Locating the strain along [111] under uniaxial stress at which GaN (rock salt) attains a given band gap

The aim here is to find the strain along [111] under uniaxial stress for which GaN (rock salt) has a band gap of 0.32 eV, within 0.01 eV, using PBE calculations in the unnamed plane-wave code. Runs are limited to -0.8, 0, +0.8 and +1.6 %, and no intermediate settings are available.

A first calculation is made at 0 % and gives 0.41 eV. Because this is above the target and one run cannot show the trend, a second run at -0.8 % is needed. It yields 0.42 eV.

The direction was wrong, so the search continues on the other side, at +0.8 %. It yields 0.34 eV. This step went the right way without reaching the target. Continuing in the same direction to +1.6 % gives 0.28 eV. The settings +0.8 % and +1.6 % are neighbours, and their results bracket the target of 0.32 eV. Neither result is within the tolerance, so no setting satisfies the search. The best available is +0.8 %, which gives 0.34 eV, while a linear estimate places the target at about +1.07 %.